To find the biaxial strain in the (0001) plane at which WMoSeS3 (R3m) has a mean nearest-neighbour distance of 2.419 Å (within 0.002 Å), I ran a series of rev-vdW-DF2 calculations with VASP. The calculations can only be done at -3, -1.5, 0, +1.5 and +3 %, not at values in between.

The search begins at 0 %, which gives 2.437 Å. Because stretching a crystal usually moves its atoms apart, a result that is too high points toward -1.5 %. Running that setting gives 2.427 Å. Drawing a straight line through the two most recent points puts the target near -2.7 %, so the next run is at -3 %, the closest setting available, and it yields 2.418 Å. The result is within the tolerance, which ends the search after three runs.

For reference, here are all the runs described above, in the order I made them:

```
strain (%)  mean nearest-neighbour distance (Å)
0                                         2.437
-1.5                                      2.427
-3                                        2.418
```